Among 12 crystals that contain gallium, we look for one whose volume per atom comes to 15.72 Å³, allowing 0.70 Å³ either way. We calculate the volume per atom with SevenNet-l3i5+D3(BJ) in SevenNet, one crystal at a time. We already know the mean atomic mass of every candidate. It is shown in the table below.

| candidate | mean atomic mass (u) |
|---|---|
| GaAlAs2 (Cm) | 61.64 |
| Ba2TaGaO6 (Fm-3m) | 62.13 |
| GaCuTeSe (I2_12_12_1) | 84.96 |
| AlGa2In3N6 (Cm) | 49.58 |
| AlGaO3 (R32) | 28.94 |
| Ga8Te3Se3S2 (Pm) | 77.60 |
| GaInSeS (Pm) | 73.89 |
| GaS (R-3m) | 50.89 |
| YGaIn4N6 (P3) | 58.50 |
| GaInAsP (R3m) | 72.61 |
| AlGaO3 (R3c) | 28.94 |
| GaNO4 (I-4) | 24.62 |

Among crystals that contain gallium, a higher mean atomic mass mostly goes together with a larger volume per atom, as earlier results show. This gives us a useful hint for choosing the next candidate.

We start with Ga8Te3Se3S2, whose volume per atom comes out as 26.08 Å³. The result is above the target. Moving to a lower mean atomic mass leads to AlGa2In3N6, whose mean atomic mass is 49.58 u. The calculation gives 13.34 Å³. A straight line through the last two results puts the target at a mean atomic mass of about 54.81 u. Of the candidates left, YGaIn4N6 comes nearest, with 58.50 u, and it gives 15.27 Å³. This matches the target of 15.72 Å³, so this crystal is the one we were looking for. The search took three runs.